### Finding the biaxial strain in the (001) plane that gives Ti3NbO8 (Immm) a chosen volume per atom

The aim is to find the biaxial strain in the (001) plane at which the volume per atom of Ti3NbO8 (Immm) reaches 11.04 Å³, within 0.01 Å³. Calculations with PET-OMat-S in UPET 0.3.1 are used to answer this. The choice is limited to -1.5, -1, -0.5 and 0 %, because runs were possible only at these settings.

The first run, at 0 %, gives 11.12 Å³. Up to this point the value was too high. It is known that stretching a crystal usually gives it more volume, so the search moved to -1 % and obtained 10.95 Å³. A straight line through the last two runs reaches the target at about -0.47 %. The nearest available setting is -0.5 %, which gives 11.04 Å³. This meets the target within the tolerance, which ended the search.